The target is a maximum zone-centre phonon frequency without LO shift of 683 cm⁻¹, within 9 cm⁻¹. The candidates are 10 crystals of space group R-3c. One candidate at a time is calculated with SevenNet-l3i5 in SevenNet.

The following table shows the volume per atom for each candidate. The values come from earlier calculations.

```
candidate	volume per atom (Å³)
AlInO3	10.26
LuAsO3	13.65
Sr4ZrO6	16.28
CuAu2Sn3	22.43
ScAlO3	9.70
ScTiO3	11.10
TiBiO3	12.36
In2O3	13.27
Ga2O3	10.07
LaAgO3	13.98
```

Earlier results for crystals of space group R-3c show a trend. Those with a larger volume per atom mostly have a lower maximum zone-centre phonon frequency without LO shift. This guides the choice of candidate.

Candidate one is LaAgO3. The calculated value is 484 cm⁻¹. The target is higher. Hence ScAlO3 is tried, whose volume per atom is smaller at 9.70 Å³. Its value is 722 cm⁻¹. If the last two results are joined by a straight line, the target corresponds to a volume per atom of roughly 10.40 Å³. Among those not yet calculated, AlInO3 (10.26 Å³) is nearest, and the result is 697 cm⁻¹. The value is too high. The search moves to a larger volume per atom. For ScTiO3, with 11.10 Å³, the result is 524 cm⁻¹. No match was found. For the wanted crystal, the volume per atom should lie between 10.26 Å³ and 11.10 Å³. This follows from the results so far and from the rule that guided the search. No candidate left untried falls between these values. The result nearest to this range was that of AlInO3, at 697 cm⁻¹.